**Tuning the lattice parameter a of HfVCu2O4 (P4/mmm) by adjusting the pressure**

The question here is at which pressure the lattice parameter a of HfVCu2O4 (P4/mmm) reaches 4.284 Å, within 0.009 Å. We answer it with SevenNet-l3i5 calculations in SevenNet 0.13.0. The calculations are restricted to the following settings: 0, 4, 8 and 16 GPa.

The initial setting is 16 GPa, and it gives 4.257 Å. With the value too low, the choice of the next setting follows from the fact that pressure usually shortens the lattice parameters. Accordingly, 4 GPa is tried next, and it yields 4.328 Å. From a straight line through the latest two values, the target falls at roughly 11.4 GPa. Running the nearest setting, 8 GPa, gives 4.302 Å. The target of 4.284 Å lies between the results for 8 GPa and 16 GPa. These are neighbouring settings, and neither is within the tolerance, so the search stops without a match. Of the two, 8 GPa is closer, at 4.302 Å. Drawing a straight line between the results, the target would be reached at about 11.2 GPa.